The aim is to find, among 14 crystals of four elements, a crystal whose entropy at 298 K is 36.4 J/(K·mol of atoms), to within 0.7 J/(K·mol of atoms). Candidates are calculated one after the other using PET-OMAD-S in UPET 0.3.1. The mean nearest-neighbour distance of each candidate comes from earlier calculations and is collected in the following table.

\begin{tabular}{lrr}
\hline
candidate & structure & mean nearest-neighbour distance (Å) \\
\hline
Al3GaAs3P & R3m & 2.42 \\
TiAlIrRu & F-43m & 2.61 \\
LuYV2O8 & I-4m2 & 1.80 \\
YScIn2N4 & R-3m & 2.32 \\
Ca2MgCd3Sb4 & Cm & 2.92 \\
GaIn3As3P & R3m & 2.55 \\
InBPN & R3m & 1.81 \\
AlGaHgS4 & I-4 & 2.31 \\
Mg4NiAg3Sb4 & P-43m & 2.67 \\
SrCaRu4P4 & Cmmm & 2.49 \\
GaTlAsP & R3m & 2.44 \\
YSc3Ni4Bi4 & P-43m & 2.68 \\
TaNb3Ru4Sb4 & P-43m & 2.65 \\
LaNi2B2C & I4/mmm & 1.89 \\
\hline
\end{tabular}

In earlier results for crystals of four elements, the ones with a larger mean nearest-neighbour distance mostly had a higher entropy at 298 K as well. This serves as a guide for the search.

Starting with LuYV2O8, the calculation gives 21.0 J/(K·mol of atoms). That is too low, so the next candidate has a larger mean nearest-neighbour distance: GaIn3As3P, with 2.55 Å. It gives 36.4 J/(K·mol of atoms). So this is the crystal in question, and the search stops after two runs.